Among 10 crystals that contain calcium, a crystal with a shear modulus of 32.9 GPa, within 3.0 GPa, was sought. Candidates were calculated one after another with r2SCAN in the unnamed code. Values of the formation energy, taken from earlier calculations, were available for all candidates and are listed below.

| candidate | formation energy (eV/atom) |
|---|---|
| CaSn3SeS3 (P4/mmm) | −0.9093 |
| BaCaSn2O6 (P4/mmm) | −2.3957 |
| BaCaHf2O6 (P4/mmm) | −3.5611 |
| Ca2AlRuO6 (Fm-3m) | −2.5595 |
| Cs3Rb2Ca2As3 (Imm2) | −0.7179 |
| BaCa3Cl4F4 (I4mm) | −3.5064 |
| BaSrCa2Sb2O (Imm2) | −1.8268 |
| CaSn3Se2S2 (P4/mmm) | −0.8939 |
| CaMgTi2P4 (P4/mmm) | −0.8580 |
| Rb5Ca2As3 (I4/mmm) | −0.7281 |

Among crystals that contain calcium, a higher formation energy had mostly gone with a lower shear modulus in earlier results, and the candidates were chosen accordingly.

Cs3Rb2Ca2As3 was calculated first and gave 11.7 GPa. Since the value was below the target, the search moved to a lower formation energy with CaSn3SeS3, at −0.9093 eV/atom, which gave 31.8 GPa. This was the crystal that had been looked for, and the search ended.